The task is to find, among 13 crystals of space group P3m1, one with a volume per atom within 0.60 Å³ of 21.13 Å³. Each candidate requires a separate rev-vdW-DF2 calculation in Quantum ESPRESSO 7.5.

The mean atomic mass of each candidate is already known and is listed below.

```
candidate,mean atomic mass (u)
AlB5P2N4,16.6
MgGe2SnSe5,75.9
GaGe2SbS5,55.2
WMo2SnTe8,126.3
In2B4PN5,31.2
Ge2BiAsTe5,118.6
W2SeS3,90.5
GaGe2BiS5,64.9
ZrSn2Se3S3,73.5
HfSnSeS3,78.7
Hf2W2Te7Se,141.4
Al2CuPbS5,53.9
WSeS,98.3
```

Rule from earlier results, limited to crystals of space group P3m1: a higher mean atomic mass mostly goes with a larger volume per atom. This rule guides the choice.

Starting with AlB5P2N4, the calculated volume per atom is 11.62 Å³.

Too low. Next: MgGe2SnSe5, with a higher mean atomic mass (75.9 u). Result: 23.71 Å³.

A straight line through the last two results puts the target at a mean atomic mass of about 63.2 u. Of the crystals left, GaGe2BiS5 comes nearest, with 64.9 u, and gives 21.22 Å³.

The tolerance is met, and this crystal is the one looked for. The search took three runs.